Finding the pressure that sets the mean nearest-neighbour distance of Ba2TeO (P3m1)

For Ba2TeO (P3m1), we search for the pressure that gives a mean nearest-neighbour distance of 2.8103 Å within 0.0040 Å. The runs use PBE in CP2K. Calculations are available only at 0, 1.5, 3 and 4.5 GPa.

At 3 GPa, the result is 2.7507 Å. The value so far is too low. Since pressure usually brings the atoms closer together, the next run uses 1.5 GPa. It gives 2.7774 Å.

A straight line through the last two points meets the target near −0.3 GPa. We take 0 GPa, the nearest setting, which gives 2.8081 Å. It matches the target of 2.8103 Å within the tolerance. No further runs are needed.